**Finding the biaxial strain in its plane that gives Hf2TeSeS2 (single layer) a chosen ionisation energy**

For Hf2TeSeS2 (single layer) I look for the biaxial strain in its plane at which the ionisation energy comes to 5.92 eV, within 0.01 eV, using r2SCAN calculations in VASP 6.6.1. Keep in mind that the only settings I am able to compute are 0, +0.5, +1 and +1.5 %.

To start, I take 0 % and get 5.84 eV. My first run used a setting at one end of the range, and the value came out too low. That leaves settings on one side only, so I try +0.5 % next, which gives 5.88 eV. Drawing a straight line through the last two results, I expect the target near +1.00 %. I take the closest available setting, +1 %, and get 5.93 eV. That meets the target 5.92 eV within the tolerance, and I stop.